Goal: the biaxial strain in the (001) plane at which the effective hole mass of Lu2SiO5 (P2_1/c) reaches 2.111 mₑ, within 0.006 mₑ. Calculations with PBE in VASP answer this. Runs are possible only at -2.25, -1.5, -0.75 and 0 %.

Run 1 at 0 % gives 2.148 mₑ.

Since the first run, at an extreme setting, came out too high, settings on only one side are left. Next: -1.5 %, giving 2.071 mₑ.

A straight line through the last two runs reaches the target at about -0.72 %. The nearest available setting, -0.75 %, gives 2.109 mₑ.

This is within tolerance of the target, so the search ends.